For 11 crystals that contain gallium, the task is to find one whose formation energy equals -0.76 eV/atom within 0.04 eV/atom, by calculating the formation energy of single candidates in UPET with PET-MAD-S 1.6+D3(BJ).

The following values of mean nearest-neighbour distance were taken from earlier calculations on the candidates.

```
candidate          mean nearest-neighbour distance (Å)
YScGaN3 (Pmmm)                                   2.214
Ga2InSbAs2 (P3m1)                                2.531
Ga6SbAsP4 (Pm)                                   2.375
Ga3Te2Se (C2/m)                                  2.500
GaInAs2 (P3m1)                                   2.493
Al4GaAs5 (Imm2)                                  2.445
LiGaS2 (I-42d)                                   2.308
GaInAg2S4 (I-42m)                                2.371
GaInAsP (Pmc2_1)                                 2.425
Ga4In4Se7S (Pm)                                  2.504
ScGaIn2N4 (Cm)                                   2.031
```

The choice of candidates is guided by earlier results for crystals that contain gallium, in which a larger mean nearest-neighbour distance mostly goes with a higher formation energy. GaInAg2S4 was calculated first and yielded -0.64 eV/atom. As the last result is too high, YScGaN3, with a smaller mean nearest-neighbour distance (2.214 Å), was calculated next and gave -1.42 eV/atom. Being below the target, the result points to a larger mean nearest-neighbour distance. For LiGaS2 (mean nearest-neighbour distance 2.308 Å), the calculation gave -1.28 eV/atom. The range from 2.308 Å to 2.371 Å is indicated for the mean nearest-neighbour distance of the wanted crystal by the results so far and by the rule used to guide the search. No untried candidate is found in that range, so the search is closed without a result. The closest value obtained was that of GaInAg2S4, -0.64 eV/atom.